Goal: a c-axis Drude plasma energy of 2.41 eV, within 0.20 eV, among 11 crystals that contain niobium. Candidates are calculated singly with PBE in GPAW 26.7.0.

The Fermi velocity of every candidate is already known from earlier calculations. The table lists these values.

```
candidate  structure  mean Fermi velocity (×10⁵ m/s)
NbSiC2          P3m1                            2.95
NbAlC2          R-3m                            6.76
TaNbC2         P-3m1                            4.19
HfNbC2          R-3m                            6.26
NbB2          P6/mmm                            8.17
NbGa3         I4/mmm                            3.33
TiNbC2        P4/mmm                            6.22
HfNbC2        P4/mmm                            6.99
HfNbGe2         R-3m                            3.93
NbAlC2          P3m1                            4.15
NbPd3         I4/mmm                            4.41
```

For crystals that contain niobium, earlier results link Fermi velocity and c-axis Drude plasma energy: where the Fermi velocity is higher, the c-axis Drude plasma energy is mostly higher. This trend guides the choice.

For the first candidate, NbPd3, the result is 3.52 eV. The value exceeds the target. A crystal with a lower Fermi velocity is next, NbGa3 with 3.33 ×10⁵ m/s, and it gives 2.32 eV. Its value matches the target of 2.41 eV within the tolerance, so this is the crystal we were looking for.